Effect of biaxial strain in the (110) plane on the band gap of In2CdO4 (spinel)

Calculations with PBE in Quantum ESPRESSO 7.5 locate the biaxial strain in the (110) plane that brings the band gap of In2CdO4 (spinel) to 0.815 eV, within 0.009 eV. Values exist only at 0, +0.75, +1.5 and +2.25 %, with no intermediate settings.

Run one, at 0 %, gives 0.929 eV.

Since the result at the extreme setting was already too high, the search continues on the one remaining side with +0.75 %, which gives 0.871 eV.

A linear estimate places the target at about +1.47 %. The run at the nearest setting, +1.5 %, yields 0.809 eV.

The target of 0.815 eV is thus met within the tolerance.